**Which of the crystals that contain gold has the wanted bulk modulus**

Which of 8 crystals that contain gold has a bulk modulus of 104 GPa, within 5 GPa? We calculate the bulk modulus for one candidate at a time with r2SCAN in VASP. For each candidate the formation energy is already known from previous calculations, as shown below.

```
candidate    structure  formation energy (eV/atom)
Au7W             Fm-3m                        0.40
GaAuTe2          I-42d                       -0.27
Ca6AuSiN2        Fm-3m                       -0.83
GaAu5P          P4/mmm                        0.10
In3AuSb2Te2      P-4m2                       -0.27
Au2HgSiTe4       I-42m                       -0.07
AuBi         NiAs type                       -0.02
AuPt         CsCl type                        0.12
```

For crystals that contain gold, earlier results link a higher formation energy to a higher bulk modulus in most cases. The choice of candidates follows this rule. We start with GaAuTe2 and obtain a bulk modulus of 54 GPa. The value is too low. GaAu5P, with a higher formation energy of 0.10 eV/atom, comes next and gives 120 GPa. Drawing a straight line through the last two results gives a formation energy of about 0.01 eV/atom for the target. Next, then, is AuBi (-0.02 eV/atom), with 86 GPa. This search ends after three runs with no match for the target of 104 GPa. By the search rule, the formation energy of the wanted crystal should lie between -0.02 eV/atom and 0.10 eV/atom. No candidate left on the list has a formation energy there. The best result so far was that of GaAu5P, at 120 GPa.